Which of the crystals that contain aluminium reaches a chosen minimum direct gap

We look among 13 crystals that contain aluminium for one whose minimum direct gap equals 1.549 eV to within 0.200 eV. Each candidate in turn receives a PBEsol calculation in VASP. For each candidate, the volume per atom is already known from previous calculations. The table collects these values.

| candidate | structure | volume per atom (Å³) |
|---|---|---|
| AlAgAs2P2 | C2 | 20.4 |
| Al3InN4 | Pm | 11.6 |
| ScAl3Ga2N6 | C2/m | 9.2 |
| SrAlS2F | P4/mmm | 17.5 |
| AlInB2P4 | Amm2 | 16.6 |
| AlB3N4 | P-4m2 | 6.9 |
| MgAlPO5 | P2_1/c | 12.5 |
| Sc3AlO6 | R3 | 10.7 |
| TaAlPb2O6 | P4/mmm | 12.2 |
| AlB2P3 | I-4m2 | 14.2 |
| V2AlGaO8 | P-1 | 9.5 |
| AlP | P4_2/mnm | 21.4 |
| ScAlBi2O6 | R-3 | 12.1 |

The choice of the next candidate follows a trend seen in earlier results for crystals that contain aluminium: a larger volume per atom mostly comes with a smaller minimum direct gap. A first calculation, for ScAlBi2O6, returns 2.624 eV. The value lies above the target. We therefore choose AlInB2P4, with a larger volume per atom of 16.6 Å³, and obtain 0.308 eV. From a linear estimate through the last two points, the target requires a volume per atom near 14.2 Å³. The nearest remaining candidate is AlB2P3, at 14.2 Å³, which gives 0.578 eV. Since the result falls short of the target, the next candidate has a smaller volume per atom. We take TaAlPb2O6 (12.2 Å³) and find 1.414 eV. The result meets the target of 1.549 eV, so this crystal is the one sought.